The task is to pick from 13 crystals that contain magnesium one whose effective electron mass is 0.38 mₑ, to within 0.05 mₑ. I run rSCAN calculations in VASP 6.6.1 for one candidate after another.

The table below shows the minimum direct gap for every candidate, taken from earlier calculations.

```
candidate,structure,minimum direct gap (eV)
MgZnW2O8,P2,3.438
MgZnSe2,P3m1,2.214
MgZnTe2O8,P2,2.220
MgZn3Se2S2,P3m1,2.105
MgAg2C2O6,R-3,2.158
Mg2ZrSnO6,Fm-3m,1.596
MgSiO3,R3c,6.518
MgSiP2,I-42d,1.608
Mg2C3,Pnnm,2.990
MgZnMo2O8,P2,2.744
MgCd2Te2S,I-4m2,1.558
Mg2In2CdSiO8,Cm,2.007
MgSiN2,R3m,2.149
```

In earlier results for crystals that contain magnesium, the effective electron mass is mostly larger when the minimum direct gap is larger. This tells me which candidate to try. I start with Mg2C3, whose effective electron mass comes out as 0.46 mₑ. The value is too high, so the next candidate is MgZnMo2O8, with a smaller minimum direct gap of 2.744 eV. It yields 1.45 mₑ. With MgZnMo2O8 I went further from the target, contrary to the rule of thumb. The minimum direct gap alone does not decide the matter, and I go on. To bring the value down I need a smaller minimum direct gap, so I calculate MgCd2Te2S (1.558 eV) and find 0.16 mₑ. A straight line through the last two results puts the target at a minimum direct gap of about 1.760 eV. Of the crystals left, MgSiP2 comes nearest (1.608 eV), and it gives 0.35 mₑ. That matches the target of 0.38 mₑ within the tolerance, so I stop here.